The question is: what biaxial strain in the (001) plane brings the mean nearest-neighbour distance of Fe (bcc) to 2.4399 Å, to within 0.0010 Å? The calculations use PBEsol in SIESTA. For this question, the set of allowed settings is fixed: 0, +1, +2 and +3 %.

We start at +3 %. The result is 2.4505 Å. At this point the result is too high. It is known that stretching a crystal usually moves its atoms apart. Applying this, the next setting is +2 %, and the run gives 2.4392 Å.

The value is close enough to the target of 2.4399 Å, so no further run is needed. Exactly 2.4399 Å would lie at about +2.06 %, by interpolation between the runs.